## Screening of crystals of space group P3m1 for a target basal-plane product of resistivity and mean free path

Among 12 crystals of space group P3m1, one with a basal-plane product of resistivity and mean free path of 7.10 ×10⁻¹⁶ Ω m², within 1.00 ×10⁻¹⁶ Ω m², is sought. The basal-plane product of resistivity and mean free path is calculated for one candidate at a time at the PBEsol level with the unnamed code.

The following table lists the candidates together with their Fermi velocity, taken from earlier calculations.

```
candidate  mean Fermi velocity (×10⁵ m/s)
NbGaN2                              3.800
NbAlN2                              3.115
InCuAuSb                            9.982
NiAuSnSb                            7.289
HfMoN                               5.825
TiWC                                2.228
WMoB                                5.779
TiNbGe                              2.958
AlNiRh                              4.436
AlCuAg2                             8.578
HfRuN                               3.722
HfNbN                               3.587
```

Among crystals of space group P3m1, a smaller basal-plane product of resistivity and mean free path has mostly been found together with a higher Fermi velocity in earlier work. The selection is guided accordingly. NbAlN2 is calculated first and gives 16.80 ×10⁻¹⁶ Ω m². The value exceeds the target, so a candidate with a higher Fermi velocity is chosen. For AlNiRh (4.436 ×10⁵ m/s), 7.27 ×10⁻¹⁶ Ω m² is obtained. The target of 7.10 ×10⁻¹⁶ Ω m² is thus met by this crystal, and no further candidates were examined.